For MgBi2O6 (P4_2/mnm), we seek the share of Bi replaced by Sb at which the transverse speed of sound comes to 3.330 km/s within 0.050 km/s, using PBEsol calculations in the unnamed code. Calculations are available only at 25, 50, 75 and 100 %, so the answer must be chosen from these settings.

The first run, at 100 %, gives 4.030 km/s. The opening run, at the outermost setting, returned a value that is too high. The remaining candidates all lie on one side of it, so 75 % follows, with a result of 3.660 km/s.

A straight line through the last two runs reaches the target near 53 %. The nearest available setting, 50 %, gives 3.301 km/s. This agrees with the target of 3.330 km/s within the tolerance, so the search ends after three runs.